I was looking for one among 11 crystals that contain indium with a band gap of 0.85 eV, to within 0.08 eV. Each candidate was calculated in turn in CP2K using PBE+D4. The structures were not relaxed in these runs, as that had already been done with PBEsol.

For every candidate the mean atomic mass was already available, as listed below.

```
candidate    structure  mean atomic mass (u)
GaIn5Sb3As3         Pm                   103
GaIn2SbP2         P3m1                    81
In2C3N6           R-3c                    32
AlGa3In8P12         P1                    64
Ga3InAs4            Pm                    78
AlIn2P3             Cm                    58
GaInSbP            R3m                    84
AlIn3As2P2        Fmm2                    73
Al3InAs2P2        Fmm2                    51
InN           wurtzite                    64
GaInC3N6           R3c                    28
```

In earlier results for crystals that contain indium, the band gap was mostly smaller when the mean atomic mass was higher, which I used to pick the next candidate.

1. I started with GaIn5Sb3As3, which gave 0.00 eV.
2. That was too low, so I took a crystal with a lower mean atomic mass next: GaIn2SbP2, with a mean atomic mass of 81 u. It gave 0.00 eV.
3. The result was below the target, so the next candidate needed a lower mean atomic mass. I chose AlIn2P3 (58 u), which gave 1.30 eV.
4. The result was above the target, so the next candidate needed a higher mean atomic mass. I chose AlIn3As2P2 (73 u), which gave 0.65 eV.
5. Since the value was too low, I went for AlGa3In8P12, with a lower mean atomic mass of 64 u. It came out at 0.90 eV.

Since that was close enough to 0.85 eV, this crystal was the one sought.